## Search over strain along [0001] under uniaxial stress for a given density of CaCuP (P6_3/mmc)

The aim is to find the strain along [0001] under uniaxial stress at which the density of CaCuP (P6_3/mmc) reaches 4.224 g/cm³, within 0.008 g/cm³. This is determined from PET-OMAD-S calculations in UPET. Results can be obtained for -3, -1.5, 0, +1.5 and +3 %, and for no setting in between or beyond.

Starting at 0 %, the result is 4.180 g/cm³.

The value so far is too low. Since stretching a crystal usually lowers its density, the next setting is -1.5 %, which gives 4.223 g/cm³.

The value falls inside the tolerance, which ends the search.